Calculations with PBEsol, run in Quantum ESPRESSO 7.5, were set up to find the biaxial strain in the (0001) plane at which the phonon-limited hole mobility at 300 K of SrGaGeH (P3m1) reached 395.28 cm²/(V s), give or take 2.00 cm²/(V s). Mobilities combine HSE06 bands (VASP) with GGA electron–phonon couplings (Quantum ESPRESSO). Only a fixed set of settings was available for the simulations: 0, +0.5, +1 and +1.5 %.

The search began at 0 %, which gave 358.98 cm²/(V s).

The first run had used the setting at one end of the range, and its value came out too low. That left only settings on one side, so the next run used +1 %, which gave 378.16 cm²/(V s).

Drawing a straight line through the two latest results suggested about +1.89 %. The nearest setting, +1.5 %, gave 395.90 cm²/(V s).

With that, the target of 395.28 cm²/(V s) was met, and the search stopped.